The volume per atom of Li2TaNbO6 (C2) as a function of strain along [010] under uniaxial stress, with a search for a target value

At which strain along [010] under uniaxial stress does the volume per atom of Li2TaNbO6 (C2) reach 11.948 Å³, within 0.020 Å³? I answer this with SevenNet-l3i5+D3(BJ) calculations in SevenNet. I can give results for 0, +1.2, +2.4 and +3.6 % only, since these are the settings at which runs are possible.

Starting at +2.4 %, I get 12.087 Å³. Because stretching a crystal usually gives it more volume and the current value is too high, the next setting to try is +1.2 %. It gives 11.990 Å³.

The last step went the right way but not far enough, so I go on to 0 %. It gives 11.897 Å³. None of the available settings gives a result within the tolerance. The target of 11.948 Å³ sits between the values for 0 % and +1.2 %, which are neighbours. Of the two, +1.2 % is closer, at 11.990 Å³. Drawing a straight line between them, I estimate the target at about +0.7 %.